**A crystal with a set effective hole mass, chosen from crystals of three elements**

This section searches 14 crystals of three elements for one whose effective hole mass is 0.92 mₑ, within 0.06 mₑ. Each candidate is calculated in turn with PBE in VASP. Earlier calculations give the following band gap for each of the candidates.

```
candidate,structure,band gap (eV)
ZnBi2S4,I-42d,1.31
GaIn5P6,P3m1,0.36
Zr2TiO6,P-3m1,1.89
Ga4As3P,I-42m,0.50
Ga3In4P7,R3m,0.52
Al3SbAs2,C222_1,1.28
GaB3As4,P-43m,0.47
MgSnP2,I-42d,1.19
Na4I3Cl,Pm-3m,3.79
Si4Ge5Sn,Imm2,0.31
Al3Ga5As8,Cm,0.71
Rb3BrCl2,P-3m1,4.45
Ga2CdSe4,I-4,1.33
In6AsP5,R3,0.32
```

In earlier results for crystals of three elements, a larger effective hole mass is mostly found together with a larger band gap. This helps in picking the next candidate.

Starting with Rb3BrCl2, the calculation gives 1.55 mₑ. With the value too high, a candidate with a smaller band gap follows. Zr2TiO6, whose band gap is 1.89 eV, gives 0.72 mₑ. This is too low, so a crystal with a larger band gap is next: Na4I3Cl, whose band gap is 3.79 eV. It gives 0.88 mₑ. This is the crystal sought, since its result meets the target of 0.92 mₑ.